The aim here is to find the biaxial strain in the (10-10) plane for which Ti4W5 (P-3m1) has a density of 12.56 g/cm³, within 0.03 g/cm³, using HSE03 calculations in the unnamed code. Runs are limited to -2, -1, 0, +1 and +2 %, and no intermediate settings are available.

We begin at 0 %, which gives 12.82 g/cm³. Physically, stretching a crystal usually lowers its density. As the value so far is too high, the next run was made with +1 %, which yields 12.68 g/cm³. A linear estimate from the last two results places the target near +1.9 %. We therefore run at +2 %, the closest available setting, and obtain 12.57 g/cm³. The result is within the tolerance of the target value, so no further runs are needed.